The question is which of 10 crystals that contain nitrogen has a band gap of 5.4 eV, within 0.1 eV. I calculate the band gap with G0W0@r2SCAN in VASP, one candidate at a time. The geometries are those relaxed with PBEsol, a separate step with another method. I start from the known mean atomic mass of the candidates, listed here.

| candidate | structure | mean atomic mass (u) |
|---|---|---|
| ZrSi5N8 | I-4 | 24.55 |
| InBN2 | P3m1 | 38.41 |
| HfSi5N8 | I-4 | 30.78 |
| AlBN2 | P3m1 | 16.45 |
| SiC2N4 | Pn-3m | 15.45 |
| Si3Ge3N8 | R3 | 29.59 |
| GaBN2 | P3m1 | 27.14 |
| ScBN2 | P3m1 | 20.95 |
| Si5SnN8 | I-4 | 26.51 |
| Si5GeN8 | I-4 | 23.22 |

The choice follows a trend from earlier results for crystals that contain nitrogen: a higher mean atomic mass mostly comes with a smaller band gap. First comes GaBN2. Its band gap is 5.0 eV. Since the result lies below the target, I pick Si5SnN8, whose mean atomic mass is lower at 26.51 u. It gives 5.0 eV. Too low, so I move to a lower mean atomic mass. ZrSi5N8 has 24.55 u and comes out at 4.7 eV. The value for ZrSi5N8 moves away from the target, which shows that the mean atomic mass is not the whole story. Since the result lies below the target, I pick Si5GeN8, whose mean atomic mass is lower at 23.22 u. It gives 5.4 eV. It falls within the tolerance, so this crystal is the one, found after four runs.